## Locating the biaxial strain in the (10-10) plane at which GaInCu2O4 (P-3m1) attains a given mean nearest-neighbour distance

For GaInCu2O4 (P-3m1), the question is which biaxial strain in the (10-10) plane brings the mean nearest-neighbour distance to 1.936 Å, within 0.001 Å. This is answered by calculations with PBE in the unnamed plane-wave code. Runs are limited to 0, +0.8, +1.6 and +2.4 %, and no intermediate settings are available.

We begin at 0 %, which gives 1.922 Å. So far the value is too low. It is known that stretching a crystal usually moves its atoms apart. The search therefore moves to +0.8 %, which gives 1.929 Å. The last two results define a straight line that meets the target at about +1.60 %. At +1.6 %, the nearest setting available, the value is 1.937 Å. This agrees with the target of 1.936 Å within the tolerance, and the search ends after three runs.